### Selection from films with (10-10) faces by electron affinity

Using HSE06 in VASP 6.6.1, we calculate the electron affinity of 13 films with (10-10) faces in sequence until one reaches 2.19 eV within 0.10 eV. Prior relaxation of the structures used PBEsol. For each candidate, the band gap is known from earlier calculations and is listed below.

```
candidate,crystal structure,film,band gap (eV)
LiBr(10-10),wurtzite,14.3 Å,6.12
GaInO3(10-10),P6_3/mmc,11.5 Å,2.53
InN(10-10),wurtzite,6.1 Å,1.36
BN(10-10),wurtzite,6.6 Å,5.55
MgO(10-10),wurtzite,14.3 Å,4.37
ZnSe(10-10),–,"10 Å, Se at the surface",2.85
ScAlN2(10-10),R-3m,4.4 Å,1.09
ScGaO3(10-10),P6_3/mmc,11.4 Å,2.61
SnPb2Te2Se(10-10),P-3m1,7.7 Å,1.00
AlAs(10-10),wurtzite,10.4 Å,2.25
Zn2TeSe(10-10),–,"7 Å, Se at the surface",2.87
ZnO(10-10),wurtzite,11.2 Å,2.49
Sn3Te2Se(10-10),P-3m1,7.6 Å,0.81
```

Among films with (10-10) faces, previous calculations indicate that those with a larger band gap tend to have a smaller electron affinity. The search uses this trend.

For ScAlN2(10-10), the first candidate, the electron affinity comes out as 2.86 eV. Since the value lies above the target, we choose AlAs(10-10), a crystal with a larger band gap (2.25 eV). It returns 3.55 eV. Against expectation, the value for AlAs(10-10) moved away from the target, showing that band gap is not all that counts. To lower the result, the search moves to a larger band gap with MgO(10-10) (4.37 eV), which gives 2.16 eV. No further candidates need to be examined, since this crystal meets the tolerance.